Band gap as a selection criterion for crystals that contain hafnium

The task is to find, among 10 crystals that contain hafnium, one with a band gap of 4.94 eV ± 0.10 eV. The candidates are calculated one after another with PBE in VASP 6.6.1.

For each candidate, the table lists the formation energy obtained in earlier calculations.

<table>
<tr><th>candidate</th><th>formation energy (eV/atom)</th></tr>
<tr><td>BaSrHfSnO6 (F-43m)</td><td>-2.79</td></tr>
<tr><td>HfTiMo2O8 (P2)</td><td>-2.46</td></tr>
<tr><td>HfGeSnC (Pmm2)</td><td>0.34</td></tr>
<tr><td>Ca3Zr2HfO9 (P-3m1)</td><td>-3.19</td></tr>
<tr><td>ZrHf2Cr2N5 (I4/mmm)</td><td>-1.20</td></tr>
<tr><td>HfTa6SiC4 (P-6m2)</td><td>-0.53</td></tr>
<tr><td>HfWO4 (Cmmm)</td><td>-2.51</td></tr>
<tr><td>HfSi3O8 (P-4)</td><td>-2.92</td></tr>
<tr><td>MgHfZnSe4 (C2/m)</td><td>-0.98</td></tr>
<tr><td>HfGe2SnO8 (I-4m2)</td><td>-2.05</td></tr>
</table>

For crystals that contain hafnium, earlier results suggest that a higher formation energy usually comes with a smaller band gap, so the choice follows that trend.

1. First, HfGe2SnO8 is calculated, with a band gap of 2.11 eV.
2. A candidate with a lower formation energy should bring the value up. The next one is HfSi3O8, whose formation energy is -2.92 eV/atom, and it gives 4.90 eV.

This crystal is the one sought, and the search ends.